At what strain along [110] under uniaxial stress does the mean nearest-neighbour distance of ZrAg (P4/nmm) come to 2.9019 Å, within 0.0009 Å? Calculations with PET-MAD-S 1.6 in UPET 0.3.1 answer this. The available settings are limited to 0, +1.2, +2.4 and +3.6 %.

The first calculation is done at 0 %. It comes out at 2.9088 Å. The first run already used a setting at one end of the range, and its result came out too high. That leaves only the settings on one side, so the next run uses +1.2 %, which gives 2.9023 Å. That is within the tolerance, so the search ends here.